A screen of crystals of space group R-3m that contain molybdenum for a chosen Fermi velocity

The question was which of 9 crystals of space group R-3m that contain molybdenum had a Fermi velocity of 6.2 ×10⁵ m/s, within 0.1 ×10⁵ m/s. We calculated the Fermi velocity one candidate at a time, with PBE in SIESTA. The mean atomic mass was already known for every candidate. It is listed below.

| candidate | mean atomic mass (u) |
|---|---|
| RuMo | 99 |
| NbMoN2 | 54 |
| TiMo3 | 84 |
| CrMoC2 | 43 |
| TaMoN2 | 76 |
| ZrMoN2 | 54 |
| TaMoC2 | 75 |
| IrMo | 144 |
| RhMo | 99 |

For crystals of space group R-3m that contain molybdenum, earlier data linked mean atomic mass and Fermi velocity. A higher mean atomic mass mostly came with a higher Fermi velocity. That guided which candidate we tried.

The first candidate was TaMoC2. Its Fermi velocity came out as 5.6 ×10⁵ m/s.

The result was below the target. We chose RhMo, whose mean atomic mass was higher at 99 u. It gave 5.8 ×10⁵ m/s.

The value fell short, so we moved to a higher mean atomic mass. IrMo, at 144 u, gave 6.2 ×10⁵ m/s.

This was the crystal we were looking for. The search stopped.